### Selecting from crystals of space group Fm-3m for a required band gap

The aim is to find which of 13 crystals of space group Fm-3m has a band gap of 1.7 eV to within 0.1 eV. Candidates are taken one at a time and calculated with HSE06@PBE in GPAW. Before these calculations, the structures were relaxed with a different method, PBEsol. Each candidate's mean atomic mass is already available and is shown in the table.

```
candidate,mean atomic mass (u)
Cs2AgBiBr6,106.2
Cs2CdHgCl6,79.2
NaSr2ClO6,33.0
Cs2AgBiCl6,79.5
Ca6SnO8,32.5
ZrSn2PbO6,63.2
MgAg6Cl8,63.7
LiRePb2O6,70.4
Rb2PtBr6,93.9
Ca2HfSnO6,47.3
Cs2AlAgF6,51.5
Cs2GeF6,50.3
Cs2TeCl6,67.3
```

In crystals of space group Fm-3m, as earlier results show, the band gap mostly decreases as the mean atomic mass becomes higher. This served as our guide in the search.

We start with ZrSn2PbO6, which gives 2.9 eV. The result is above the target. We therefore pick Cs2CdHgCl6, whose mean atomic mass is higher at 79.2 u, and obtain 1.7 eV. This crystal therefore meets the requirement, which completes the search after two runs.